## Choosing the pressure at which Ge2SiN4 (P2_1/m) attains a required density

This section looks for the pressure at which the density of Ge2SiN4 (P2_1/m) comes to 4.655 g/cm³ (to within 0.010 g/cm³). The calculations use PBEsol in VASP. Only the settings 0, 4, 8 and 12 GPa are available for calculation.

At 4 GPa, the starting point, the result is 4.739 g/cm³.

The value so far is too high. Since pressure raises the density, the next setting to try is 0 GPa, which gives 4.650 g/cm³. This is within the tolerance of the target, and the search is complete.